Calculations with r2SCAN in VASP were used to establish the strain along [001] under uniaxial stress at which BeSiN2 (I-42d) attained a volume per atom of 8.424 Å³, with a tolerance of 0.006 Å³. The grid of settings comprised -1.2, 0, +1.2 and +2.4 % only.

The search began at 0 %, where the value was 8.342 Å³. The run so far had given a value that was too low. The next setting, +2.4 %, was taken on the side indicated because stretching a crystal usually gives it more volume. It yielded 8.428 Å³. With this result inside the tolerance, the search ended. Between the runs, interpolation gave about +2.29 % as the setting for exactly 8.424 Å³.